The task is to find the share of Rb replaced by Ag at which RbBr (rock salt) has a density of 4.3 g/cm³, to within 0.2 g/cm³. I use PBEsol in Quantum ESPRESSO 7.5 for the runs. Calculations can be run at 0, 25, 50, 75 and 100 %, but not at values in between or beyond these.

My first run is at 75 % and gives 5.7 g/cm³. Since the result is too high and one point does not show the direction, I add a run at 25 %. It yields 4.0 g/cm³. The target lies between the results at 25 % and 75 %, so I run at 50 %, which lies between them. It gives 4.8 g/cm³. Between the neighbouring settings 25 % and 50 % the result passes 4.3 g/cm³, but it lands within the tolerance at neither. The nearest result is 4.0 g/cm³, at 25 %. A straight-line estimate places the target at about 34 %.